# Matching a wanted longitudinal speed of sound within crystals of space group P3m1

The task is to find which of 10 crystals of space group P3m1 reaches a longitudinal speed of sound of 3.459 km/s ±0.080 km/s. Candidates are run one by one with LDA in VASP.

Earlier calculations give the mean nearest-neighbour distance of each candidate:

| candidate | mean nearest-neighbour distance (Å) |
|---|---|
| Pb3TeSeS | 3.01 |
| MgZn2CdO4 | 1.97 |
| Ga2AsP | 2.37 |
| GaB2SbAs2 | 2.18 |
| Al2AsP | 2.39 |
| Al3SbAsP | 2.44 |
| Al2SbAs | 2.52 |
| In2AsP | 2.56 |
| Al3In3As5P | 2.47 |
| LiBS2 | 1.95 |

For crystals of space group P3m1, previous calculations show mean nearest-neighbour distance and longitudinal speed of sound mostly moving in opposite directions: a larger mean nearest-neighbour distance, a lower longitudinal speed of sound. The choice follows from that.

1. First candidate Al3In3As5P, result 4.931 km/s.
2. Above the target. A larger mean nearest-neighbour distance is tried with Pb3TeSeS (3.01 Å), which gives 3.411 km/s.

So this one matches 3.459 km/s, and the search ends here.